# In5Ag4Au3 (Cm): the biaxial strain in the (010) plane required for a given volume per atom

What biaxial strain in the (010) plane brings the volume per atom of In5Ag4Au3 (Cm) to 20.73 Å³, within 0.02 Å³? This was settled by calculations with SevenNet-0, using SevenNet. Only -2.25, -1.5, -0.75 and 0 % are available as settings for these runs.

At 0 %, the first run gave 21.05 Å³. So far the value is too high. The next setting, -1.5 %, was picked on the side indicated by the fact that stretching a crystal usually gives it more volume, and it gave 20.82 Å³. A straight line through the last two results gives about -2.09 % for the target. The nearest available setting is -2.25 %, which gave 20.72 Å³. With this result the target of 20.73 Å³ is reached within the tolerance, and the search was ended after three runs.